Candidates from crystals that contain oxygen for a required minimum direct gap

The task is to pick out, from 10 crystals that contain oxygen, a crystal whose minimum direct gap is 6.8 eV within 0.1 eV. Candidates are run one after another with HSE06 in VASP. All crystal structures had first been relaxed with r2SCAN. Each candidate's mean atomic mass, known beforehand, is listed below.

| candidate | structure | mean atomic mass (u) |
|---|---|---|
| Ge3Bi2O9 | P6_3/m | 55.70 |
| In2O3 | Ia-3 | 55.53 |
| Sr2HfTiO6 | Pmm2 | 49.76 |
| Hf2SnPb3O9 | Amm2 | 82.75 |
| Ca2ScSbO6 | P4/mmm | 34.29 |
| LaSc2AlO6 | Pmn2_1 | 35.18 |
| ZrSi3O8 | C2/m | 25.29 |
| ZrHf3O8 | Pmmm | 62.89 |
| Sc4HfSi2GeO14 | Cm | 32.32 |
| Si3CO8 | P3 | 18.69 |

Earlier results for crystals that contain oxygen show that those with a higher mean atomic mass mostly have a smaller minimum direct gap. Used this to choose the next candidate. For In2O3, taken first, the calculated minimum direct gap is 2.6 eV. The value is too low, so the next pick has a lower mean atomic mass. Si3CO8, with 18.69 u, gives 7.7 eV. The last two results, joined by a straight line, meet the target at a mean atomic mass of about 25.19 u. Of the remaining crystals, ZrSi3O8 (25.29 u) is closest. It gives 4.9 eV. Nothing found after three runs. The results and the guiding rule place the wanted mean atomic mass between 18.69 u and 25.29 u. No candidate left untried lies there. Nearest was Si3CO8, with 7.7 eV.